# Worked example: the biaxial strain in the (0001) plane at which TaWSe2S2 (P-6m2) reaches a given density

At what biaxial strain in the (0001) plane does the density of TaWSe2S2 (P-6m2) reach 7.527 g/cm³, to within 0.030 g/cm³? We answer this with calculations using optB88-vdW in CP2K. The calculations can be carried out only at the following settings: -1.5, 0, +1.5 and +3 %.

A first calculation at −1.5 % yields 8.078 g/cm³.

It is known that stretching a crystal usually lowers its density. With the present result too high, that points us towards +1.5 %, and the calculation there gives 7.705 g/cm³.

The straight line through the last pair of points crosses the target at about +2.9 %, so the next run is at +3 %, the nearest setting. It yields 7.525 g/cm³.

We are within the tolerance, so the search is complete.

Collecting the runs together in the order in which they were made gives the following table.

```
strain (%)  density (g/cm³)
−1.5                  8.078
1.5                   7.705
3                     7.525
```